# Which of the crystals that contain nitrogen has the wanted minimum direct gap

This record follows a search through 11 crystals that contain nitrogen for a minimum direct gap of 3.8 eV, within 0.1 eV. Each candidate is calculated in turn with LAK, using VASP. The crystal structures were relaxed beforehand with a different method, rev-vdW-DF2. Before the search, we already know the mean atomic mass of each candidate, as listed below.

| candidate | structure | mean atomic mass (u) |
|---|---|---|
| BSbN2 | P3m1 | 40.15 |
| HgSbI2N | Amm2 | 118.03 |
| B5SbN6 | Cm | 21.65 |
| AlB2N3 | C2/m | 15.10 |
| AlBN2 | R32 | 16.45 |
| HgAsI2N | Amm2 | 108.66 |
| ScBN2 | Pmm2 | 20.95 |
| AlBN2 | Pmmn | 16.45 |
| CuBiNF | R3m | 76.38 |
| InB5N6 | Cm | 21.08 |
| ScBN2 | P3m1 | 20.95 |

We rely on a trend seen in earlier results for crystals that contain nitrogen. Those with a higher mean atomic mass mostly have a smaller minimum direct gap. For the first candidate, BSbN2, the minimum direct gap comes out as 0.7 eV. Since the value falls short of the target, AlBN2 (R32) was taken next because of its lower mean atomic mass of 16.45 u. The result is 2.3 eV. Too low. Moving to a lower mean atomic mass, the search takes AlB2N3, at 15.10 u, which returns 3.8 eV. This crystal meets the target of 3.8 eV, and the search stops after three runs.